Which of 10 crystals of four elements has a minimum direct gap of 1.89 eV, within 0.08 eV? The minimum direct gap is calculated for one candidate at a time with revTPSS in VASP 6.6.1. Before these calculations, the structures had been relaxed with LDA, which is a different method. We already know the mean atomic mass of each candidate. These values are listed here.

| candidate | structure | mean atomic mass (u) |
|---|---|---|
| TiSnPb2O6 | P4/mmm | 67.70 |
| ZnCdSeS | P3m1 | 72.21 |
| ZnCdHgSe3 | Imm2 | 102.55 |
| ZrTiPb2O6 | P4mm | 64.95 |
| ZrTiSn2O6 | P4mm | 47.25 |
| Ba2ZrTiO6 | Fm-3m | 50.97 |
| ZrTiPb2O6 | I4mm | 64.95 |
| Y6GaInN8 | C2/m | 51.88 |
| Mg2SiGeN4 | P2_1 | 25.67 |
| ZnCdHgTe3 | Imm2 | 126.86 |

For crystals of four elements, earlier results give a useful rule: when the mean atomic mass is higher, the minimum direct gap is mostly smaller. The choice below follows this rule.

Starting with ZnCdHgSe3, we obtain 0.38 eV. This is too low, so the next candidate should have a lower mean atomic mass. We take ZrTiPb2O6 (P4mm), whose mean atomic mass is 64.95 u. It gives 2.03 eV. From the last two results, a straight line points to a mean atomic mass near 68.14 u. TiSnPb2O6 is nearest among those left, with 67.70 u, and gives 1.87 eV. The target is met by TiSnPb2O6, with 1.87 eV.